A target maximum zone-centre phonon frequency without LO shift sought within crystals of three elements

The aim is to identify, among 13 crystals of three elements, one whose maximum zone-centre phonon frequency without LO shift equals 318.8 cm⁻¹ within 20.0 cm⁻¹. Each candidate is calculated separately in VASP using PBE. The following table lists the volume per atom of the candidates, taken from previous calculations.

| candidate | structure | volume per atom (Å³) |
|---|---|---|
| NiRuSi | half-Heusler | 13.97 |
| Ti2AlGa | P4/mmm | 15.98 |
| Mg3ZnO4 | Cmmm | 9.74 |
| YGaN2 | R-3m | 12.22 |
| Al2B3P5 | C2 | 14.95 |
| TaMoC2 | P4/mmm | 10.84 |
| CdCu2Sn | P-6m2 | 19.23 |
| CsGaF4 | I-4m2 | 21.51 |
| MgZn2Ni | P4/mmm | 14.63 |
| CrFeO3 | R3c | 9.90 |
| Tl3I2Br | P-6m2 | 42.93 |
| Ag2AuSn | P3m1 | 20.12 |
| Mg6TeSe5 | P3m1 | 28.06 |

Among crystals of three elements, earlier results indicate that a larger volume per atom mostly goes with a lower maximum zone-centre phonon frequency without LO shift. The choice of candidates follows this trend. The initial calculation, for CsGaF4, returns 581.5 cm⁻¹. Too high, so Mg6TeSe5 is tried next, with a larger volume per atom of 28.06 Å³. Its result is 317.3 cm⁻¹. This is close enough to the target of 318.8 cm⁻¹, and the search concludes with this crystal after two runs.